In this section, the biaxial strain in the (010) plane was sought at which the volume per atom of In3Ag3SnSb (Pm) reached 25.083 Å³ to within 0.040 Å³. The runs were made with PBE in VASP. Calculations could be performed at -2.4, -1.2, 0, +1.2 and +2.4 %, and at these settings alone.

The search began at +1.2 %, where the value came out at 24.976 Å³. The current result was too low. As stretching a crystal usually gives it more volume, the setting was moved to +2.4 %, where the value came out at 25.168 Å³. Although the target of 25.083 Å³ lay between the results of the adjacent settings +1.2 % and +2.4 %, neither result fell within the tolerance. +2.4 % came closest, giving 25.168 Å³. Interpolating linearly between the two results, the target would have been reached at about +1.9 %.